We seek the biaxial strain in its plane at which GeSe (single layer) has a maximum zone-centre phonon frequency without LO shift of 232.30 cm⁻¹, to within 0.50 cm⁻¹, and determine it with PBE calculations in CP2K 2026.2. Only a discrete set of settings can be examined here, namely -2, -1, 0, +1 and +2 %.

At 0 %, the starting point, the result is 230.88 cm⁻¹. The value is too low. Since one run alone does not show which way to go, we make a second at -2 %, which gives 225.48 cm⁻¹. Turning round after a step in the wrong direction, we try +1 % and find 233.24 cm⁻¹. Neither 0 % nor +1 % gives a result within the tolerance, although the target of 232.30 cm⁻¹ lies between them and they are neighbours among the available settings. Of the two, +1 % is closer, at 233.24 cm⁻¹. Drawing a straight line between the two results, one reaches the target at about +0.6 %.